Which of 9 crystals that contain platinum reaches a net spin moment per atom of 1.22 μB, within 0.03 μB? We compute candidates one by one using r2SCAN in Quantum ESPRESSO. The structures come from an earlier relaxation with PBEsol, a different method from the one used here. Earlier calculations give the density of states near the Fermi level for each candidate, listed in the table below.

| candidate | structure | DOS within 0.2 eV of the Fermi level (states/eV per atom) |
|---|---|---|
| MnNi6Pt | P4/mmm | 1.05 |
| MnCoPdPt | Pmmm | 0.64 |
| Ni2PdPt | Pmm2 | 1.27 |
| Fe4Ni2PdPt | Pmm2 | 0.61 |
| CoPt | P4/mmm | 0.75 |
| MnCoNiPt | Pmmm | 0.54 |
| FeCoNiPt | Pmmm | 0.57 |
| FeNiPt2 | Pmmm | 0.83 |
| Mn2NiPt | P4/mmm | 0.32 |

Among crystals that contain platinum, a higher density of states near the Fermi level mostly goes with a smaller net spin moment per atom, according to earlier results. The search uses this to pick candidates.

We begin the search at MnCoNiPt, which yields 1.66 μB. Too high. We pick FeNiPt2 with a higher density of states near the Fermi level of 0.83 states/eV per atom and obtain 1.22 μB. That matches 1.22 μB, and the search ends with this crystal after two runs.